Using PET-MAD-S 1.6 as run in UPET 0.3.1, calculations are performed for Sc5InN6 (P4/mmm) at several values of the biaxial strain in the (001) plane until its volume per atom lies within 0.02 Å³ of 11.17 Å³. It should be kept in mind that the runs are restricted to the settings -3, -2, -1 and 0 %.

At 0 %, the first run gives a value of 11.50 Å³. Stretching a crystal usually gives it more volume, as is known from physics. With the current value too high, this fixes the side on which the next setting lies, and -1 % was therefore run. Its result was 11.34 Å³.

Drawing a straight line through the last two runs places the target near -2.1 %. The closest setting that can be used is -2 %, and there the result is 11.18 Å³. This is close enough to the target to end the search, which took three runs in total.